Target: a density of 10.82 g/cm³ for Fe4Co2NiPt (Amm2), within 0.01 g/cm³, set by strain along [100] under uniaxial stress. Runs use PBEsol in VASP. Runs can be performed at -3.6, -2.4, -1.2 and 0 % and at no other setting.

First run: 0 %, with 10.69 g/cm³.

The value so far is too low. Since stretching a crystal usually lowers its density, the next setting is -2.4 %, which gives 10.77 g/cm³.

A straight line through the last two runs reaches the target at about -3.9 %. The nearest available setting, -3.6 %, gives 10.82 g/cm³.

The result is within the tolerance, so the search stops here, after three runs.